The search covers 12 crystals that contain germanium and looks for a transverse speed of sound of 3.15 km/s within 0.07 km/s. Each candidate is calculated in turn with PET-OMat-S in UPET. The mean atomic mass of each candidate is already known:

```
candidate     structure  mean atomic mass (u)
Ni3Ge        Cu3Au type                  62.2
Si5Ge5Pb2          P3m1                  76.5
TiNbGe2            Pmmm                  71.5
ZrCo6Si5Ge         P6mm                  50.6
RuGe2          fluorite                  82.1
CoNi2Si3Ge3       I-4m2                  53.2
Ta2SiGe          Pmc2_1                 115.7
ZnGeN2              R3m                  41.5
Co2Ni6Si3Ge        P3m1                  52.2
TaV2Ge6            C222                  79.8
CoIrSiGe           Pmm2                  88.0
Si7Ge             P-43m                  33.7
```

Earlier results for crystals that contain germanium indicate that those with a higher mean atomic mass mostly have a lower transverse speed of sound, and the search uses this.

1. The first candidate is Si5Ge5Pb2, with a transverse speed of sound of 2.50 km/s.
2. This is too low, so the next candidate has a lower mean atomic mass: Ni3Ge, with 62.2 u. It gives 3.11 km/s.

The search stops here, since this crystal matches 3.15 km/s.